**Screening crystals of space group P3m1 that contain carbon for a target band gap**

This search covers 13 crystals of space group P3m1 that contain carbon. The target is a band gap of 1.078 eV, within 0.060 eV. optB88-vdW calculations in SIESTA 5.4.2 are run for one candidate at a time. Before these calculations, all structures had been relaxed with PBE. The table below lists the mean atomic mass of each candidate, which is already known.

| candidate | mean atomic mass (u) |
|---|---|
| Si2PbC3 | 50 |
| Si2GeC3 | 27 |
| Si5SnC6 | 28 |
| Si5PbC6 | 35 |
| Ti2Mo2CN3 | 43 |
| HfSi5C6 | 33 |
| Si2SnC3 | 35 |
| TiSi2C3 | 23 |
| TiMoCN | 42 |
| HfMoCN | 75 |
| Si5GeC6 | 24 |
| HfSiC2 | 58 |
| TiMoC2 | 42 |

For crystals of space group P3m1 that contain carbon, earlier results link the mean atomic mass and the band gap. Where the mean atomic mass is higher, the band gap is mostly smaller. This guides the selection. The search begins with Ti2Mo2CN3, which gives a band gap of 0.000 eV. The value is below the target. The next candidate needs a lower mean atomic mass. Si5GeC6 has 24 u and gives 1.858 eV. From a linear estimate through the last two points, the target lies at a mean atomic mass of about 32 u. HfSi5C6, at 33 u, comes closest and returns 1.078 eV. The tolerance is met by this crystal. The search took three runs in total.